For ScIn3O6 (R3), the share of In replaced by Al was varied to bring the maximum zone-centre vibration frequency to 616.32 cm⁻¹, within 5.00 cm⁻¹. Each run was a PBEsol calculation in the unnamed plane-wave code. Calculations could be done only for the settings 0, 33.3, 66.7 and 100 %, and no values between or beyond these were available.

I started at 66.7 %, which gave 684.21 cm⁻¹. The value was above the target. Since one run could not show the direction, a second run was made at 100 %, which gave 707.76 cm⁻¹.

Going the other way, the next run was made at 0 %. It gave 603.55 cm⁻¹. Because the target lay between the values at 0 % and 66.7 %, the next run was placed at 33.3 %, in between, and it gave 630.99 cm⁻¹. The results for 0 % and 33.3 %, two neighbouring settings, bracketed 616.32 cm⁻¹, but neither was close enough. The search therefore ended without a match. 0 % was the closest, giving 603.55 cm⁻¹, and a straight line between the two points crossed the target near 15 %.